The aim is to find the pressure that brings the Fermi velocity of GaCuO2 (P3m1) to 1.79 ×10⁵ m/s with a tolerance of 0.02 ×10⁵ m/s. Calculations are carried out at the PBE level in CP2K. The search is restricted to the discrete settings 0, 2, 4 and 6 GPa.

A first run is performed at 4 GPa and gives 1.74 ×10⁵ m/s.

The value so far is below the target. To establish the direction of change, a second run is made at 2 GPa, returning 1.79 ×10⁵ m/s. Agreement with 1.79 ×10⁵ m/s is thus achieved within the tolerance, concluding the search after two runs.